Among 9 crystals of space group Immm, the search is for a crystal with a maximum zone-centre phonon frequency without LO shift of 338 cm⁻¹, allowing 10 cm⁻¹. Each candidate's maximum zone-centre phonon frequency without LO shift is computed in turn with MACE-MPA-0 in MACE 0.3.16.

Each candidate's mean nearest-neighbour distance is known from earlier work of this kind and is shown in the following table.

```
candidate  mean nearest-neighbour distance (Å)
Hf2TeN2                                 2.2802
Ta3WSi8                                 2.6464
Sc2TaNbO8                               2.0160
TiNb2N3                                 2.1486
Ta2Nb3C5                                2.2355
NiRu2Si6                                2.3595
GaSbSe3                                 2.8310
Co2Ni2Cu                                2.4837
LuIn2N3                                 2.3423
```

The choice of candidates is guided by a trend seen in earlier results for crystals of space group Immm, in which a larger mean nearest-neighbour distance is mostly accompanied by a lower maximum zone-centre phonon frequency without LO shift.

The first calculation, for Sc2TaNbO8, yields 763 cm⁻¹. The result exceeds the target, and the search turns to a larger mean nearest-neighbour distance. The choice is Ta3WSi8, at 2.6464 Å, which yields 368 cm⁻¹. With the value above the target, GaSbSe3 is chosen for its larger mean nearest-neighbour distance of 2.8310 Å. Its result is 152 cm⁻¹. The search ends without a candidate to propose. Its guiding rule and the values computed so far narrow the mean nearest-neighbour distance of the desired crystal to the range from 2.6464 Å to 2.8310 Å, and no candidate left untried falls inside it. Of the crystals examined, Ta3WSi8 came closest, at 368 cm⁻¹.